## Searching crystals that contain oxygen for a given minimum direct gap

Among 11 crystals that contain oxygen I want to find one with a minimum direct gap of 3.001 eV, within 0.200 eV. The minimum direct gap is computed with G0W0@PBE in VASP for one candidate after another. For the structures I relied on a prior relaxation with PBEsol, a separate method from the one behind these numbers. For every candidate the mean atomic mass is known in advance, as the following table shows.

```
candidate   structure  mean atomic mass (u)
BaCaO2          P-6m2                 52.35
ScBiO3           P3m1                 60.39
TaAlPb2O6      P4/mmm                 71.83
SrZrTiPbO6       P4mm                 52.99
ZrHf2SiO8        Pmm2                 50.36
SiGeO4           P2_1                 27.45
ZrTiO4           Cmmm                 33.85
KSrCO3F         P-6m2                 29.39
Zr2HfTiO8          Pm                 44.73
Sr2TiO4        I4/mmm                 41.01
Sr2HfTiO6        Amm2                 49.76
```

For crystals that contain oxygen, I know from earlier results that the minimum direct gap mostly falls as the mean atomic mass rises. Where I need a smaller minimum direct gap, I pick a candidate whose mean atomic mass is higher.

The first candidate is Sr2HfTiO6. It gives 5.034 eV. That is too high, so I turn to a crystal with a higher mean atomic mass: TaAlPb2O6, at 71.83 u. It gives 2.811 eV. That is within the tolerance, so this is the crystal I was looking for.